Task: find the share of Ti replaced by Zr at which the lattice parameter a of TiNiSn (half-Heusler) reaches 6.018 Å within 0.010 Å, using PBEsol calculations in VASP. Runs can be made at 0, 25, 50, 75 and 100 % only.

The first run, at 100 %, gives 6.070 Å. With the extreme setting the value is too high, which leaves settings on one side only. 75 % comes next and gives 6.025 Å. This matches 6.018 Å within the tolerance. The search ends after two runs.